The biaxial strain in the (0001) plane at which the minimum direct gap of YAlO3 (R-3c) reaches 5.55 eV, within 0.01 eV, is sought by calculations with r2SCAN in VASP 6.6.1. No settings other than 0, +0.75, +1.5 and +2.25 % were considered in the runs.

The first calculation, at 0 %, results in 5.71 eV. A value that is too high was obtained in the first run, which used the extreme setting. Only one side is therefore left, and +0.75 % is run next, giving 5.65 eV. Linear estimation from the last two results gives about +2.00 %. At +2.25 %, the nearest setting available, 5.42 eV is obtained. From the last two runs, a straight line suggests about +1.40 %. The closest setting available is +1.5 %, which yields 5.55 eV. The target of 5.55 eV is met within the tolerance, and the search is stopped.